The ionisation energy of ZrSn3S8 (single layer) is to be brought to 7.046 eV, within 0.020 eV, by a suitable choice of biaxial strain in its plane. The calculations use r2SCAN in VASP. For this question the available settings are -2.4, -1.2, 0, +1.2 and +2.4 %. No other values can be computed.

The search starts at 0 %, with a result of 6.966 eV. The value is below the target, and a single run does not show which way to go. A second run at +2.4 % gives 7.106 eV. The last two results, joined by a straight line, reach the target at about +1.4 %. A run at +1.2 %, the nearest setting, gives 7.041 eV. This is close enough to the target to fall within the tolerance, and the search finishes with three runs.